### Search among crystals that contain phosphorus for a set Young's modulus

Task: find which of 12 crystals that contain phosphorus has a Young's modulus of 61.1 GPa, within 3.0 GPa. The Young's modulus is calculated for one candidate at a time, with PET-OMat-S+D3(BJ) in UPET 0.3.1.

Earlier runs already give the mean nearest-neighbour distance for all candidates. See the table.

```
candidate   structure  mean nearest-neighbour distance (Å)
LuTlPI            R3m                                2.863
BaPb2P2         P-3m1                                2.861
Cd2As3P            C2                                2.441
Ga5Sb3AsP          P1                                2.475
Ga3AsP2          Imm2                                2.371
In5AsP4           I-4                                2.561
Al2GaSbP2        P3m1                                2.404
Ga2In2SbP3       Cmm2                                2.471
In4SbAs2P        Amm2                                2.629
GaAlP2            R3m                                2.358
InBSbP           P3m1                                2.191
TaNbP2           Imm2                                2.514
```

Guide for the choice: among crystals that contain phosphorus, a larger mean nearest-neighbour distance has mostly come with a lower Young's modulus in earlier results. Start: Al2GaSbP2, with a Young's modulus of 84.2 GPa. Too high. Next is a crystal with a larger mean nearest-neighbour distance: Ga2In2SbP3, at 2.471 Å. It gives 81.7 GPa. Above target. Next candidate: In5AsP4, whose mean nearest-neighbour distance is larger at 2.561 Å. Result: 76.6 GPa. A linear estimate puts the target at about 2.835 Å in mean nearest-neighbour distance. The nearest candidate left is BaPb2P2, with 2.861 Å. Result: 26.6 GPa. By a straight line through the last two results, the target lies near 2.654 Å in mean nearest-neighbour distance. In4SbAs2P is closest at 2.629 Å. It gives 62.2 GPa. This is the crystal in question, and the search is done.